Selection of crystals that contain aluminium by band gap

The aim was to find which of 10 crystals that contain aluminium had a band gap of 2.4 eV, within 0.2 eV. The band gap was calculated for one candidate at a time with PBEsol0 in VASP. The crystal structures had been relaxed with r2SCAN before these calculations. The mean atomic mass of every candidate was already known and is listed below.

| candidate | structure | mean atomic mass (u) |
|---|---|---|
| ScAl2Ga2InN6 | Cm | 36.4 |
| Al3GaInP5 | R3m | 42.0 |
| AlGaAg2O4 | P-3m1 | 47.1 |
| AlGa2SbAs2 | P3m1 | 73.0 |
| AlIn2As2P | Cm | 72.9 |
| YScAl2O6 | P-3m1 | 28.4 |
| AlGa2In3Sb6 | P31m | 103.5 |
| La2ScAlO6 | P-6m2 | 44.6 |
| AlCuSe2 | R3m | 62.1 |
| SrTiAl2O6 | P4/mmm | 28.5 |

Earlier results for crystals that contain aluminium showed that those with a higher mean atomic mass mostly had a smaller band gap. This guided the choice of candidates. First, AlCuSe2 was calculated, giving 0.8 eV. The value fell short of the target, so the search moved to a lower mean atomic mass, taking Al3GaInP5 (42.0 u). It gave 2.4 eV. After two runs, Al3GaInP5 gave 2.4 eV, which met the target.